This search looks for the share of Cs replaced by Tl that gives CsPbBr3 (Pnma) an effective electron mass of 0.474 mₑ ± 0.010 mₑ. The runs are made with PBE in VASP 6.6.1. Runs are possible only at 25, 50, 75 and 100 %.

The first run is at 50 % and gives 0.575 mₑ.

This is too high. One run does not show which way to go, so a second run follows at 100 %. It gives 0.407 mₑ.

Joined by a straight line, the last two runs reach the target at about 80 %. So the next run is at 75 %, the nearest setting available. It gives 0.478 mₑ.

The run at 75 % gives 0.478 mₑ, which meets the target. The search took three runs.